### Determination of the biaxial strain in the (0001) plane that gives AlGa2As3 (P3m1) a prescribed band gap

The band gap of AlGa2As3 (P3m1) depends on the biaxial strain in the (0001) plane. The setting at which it reaches 0.811 eV, within 0.008 eV, is located here by calculations with RPBE+D3(BJ) in PySCF 2.15.1. Before these calculations, the structures were relaxed with a different method, PBEsol. Calculations can be performed only at the following settings: -2.25, -1.5, -0.75 and 0 %.

At -2.25 %, the starting point, the result is 0.971 eV.
The search began at a setting at the edge of the range, where the value proved too high. This leaves settings on a single side, of which -0.75 % comes next. Its result is 0.879 eV.
On a linear estimate from the preceding two runs, the target should be met near +0.36 %. The next run is at 0 %, the nearest setting available, and gives 0.814 eV.
With 0.814 eV at 0 %, the target is met after three runs.